# Screening crystals of space group R-3m that contain chlorine for a target Debye temperature

This search looks among 10 crystals of space group R-3m that contain chlorine for one with a Debye temperature of 217.35 K, within 6.00 K. Candidates are calculated one by one with PET-OMAD-S in UPET 0.3.1. For each candidate, the known mean atomic mass is shown in the table.

```
candidate	mean atomic mass (u)
Pb2NCl	116
Ca2PCl	37
Ba2PCl	85
Sr2BN2Cl	42
Na4TlBrCl4	52
Ca2NCl	32
Ca2AsCl	48
K2HCl	29
Sn2NCl	72
Ba2CuClO2	68
```

Earlier results for crystals of space group R-3m that contain chlorine show a trend. Those with a higher mean atomic mass mostly have a lower Debye temperature. We use this to guide the choice. For Ca2AsCl, the first candidate, the calculated Debye temperature is 314.96 K. The result is above the target. The next choice is Ba2PCl, with a higher mean atomic mass of 85 u. It gives 199.15 K. The last two results, on a straight line, put the target near 79 u in mean atomic mass. The nearest remaining candidate, Sn2NCl (72 u), gives 223.31 K. The result for Sn2NCl is 223.31 K, which meets the target of 217.35 K. The search needed three runs.